Identifying one of the crystals of space group R3 with a specified formation energy

Among 13 crystals of space group R3, a crystal with a formation energy of −1.18 eV/atom is sought, within a tolerance of 0.09 eV/atom. Each candidate is calculated in turn, with PBE in SIESTA. The table below lists the volume per atom of the candidates, taken from previous calculations.

```
candidate	volume per atom (Å³)
Y3AlO6	12.9
Ru4Si3Pb	15.0
Mg2Zn3CdO6	13.0
Mg2TiGeO6	10.5
ScGa3O6	10.7
Ti2FeNiO6	10.4
Zn2GePbO6	11.6
NiAuSn2	20.7
Co3IrSi4	11.7
AlGa3O6	9.9
Ni3IrSi4	12.1
LuAl2GaS6	19.7
Ni3PdSi4	12.4
```

Earlier results for crystals of space group R3 show that those with a larger volume per atom mostly have a higher formation energy. This trend guides the choice of candidates here. The search began with AlGa3O6. Its formation energy came out as −2.08 eV/atom. The value lies below the target. The next calculation was for Y3AlO6, which has a larger volume per atom (12.9 Å³), and the result was −3.37 eV/atom. The result for Y3AlO6 moved away from the target, contrary to the rule of thumb. The volume per atom is evidently not the sole factor. The search continues. As the value is too low, the search moved to a larger volume per atom, choosing LuAl2GaS6 (19.7 Å³). The calculation gave −1.24 eV/atom. This identifies the crystal in question, and no further candidates were examined.